The task is to find which of 12 crystals of four elements has a formation energy of -0.501 eV/atom, within 0.100 eV/atom. The formation energy is calculated for one candidate at a time with SevenNet-0 in SevenNet. The mean nearest-neighbour distance of each candidate is known from earlier calculations and is listed below.

| candidate | structure | mean nearest-neighbour distance (Å) |
|---|---|---|
| Li2CuAuO2 | Fmmm | 1.9402 |
| AlGaCoRu | P4mm | 2.5103 |
| LuMn2AlAs | I4mm | 2.5216 |
| MgZnGe2O4 | P3m1 | 2.0261 |
| Mn6GaPbC2 | P4/mmm | 2.1084 |
| Ge3Sb2Te3Se3 | C2/m | 2.7785 |
| Al5Ni3CuRh | P4mm | 2.5156 |
| TiNbInC | P6_3mc | 2.3736 |
| MgZnIN | R3m | 2.4024 |
| Sr2HfRuO6 | C2/m | 2.1290 |
| Ba3Ti2NbO9 | P4/mmm | 2.1919 |
| ScAl2GaN4 | P4/mmm | 2.0246 |

Previous results for crystals of four elements point to a common tendency, namely that a larger mean nearest-neighbour distance mostly accompanies a higher formation energy. This informs the choice. First, Al5Ni3CuRh was calculated, giving -0.674 eV/atom. As the value is too low, the search moved to a larger mean nearest-neighbour distance, choosing LuMn2AlAs (2.5216 Å). The calculation gave -0.483 eV/atom. The result matches the target of -0.501 eV/atom, so this is the crystal that was looked for. The search took two runs.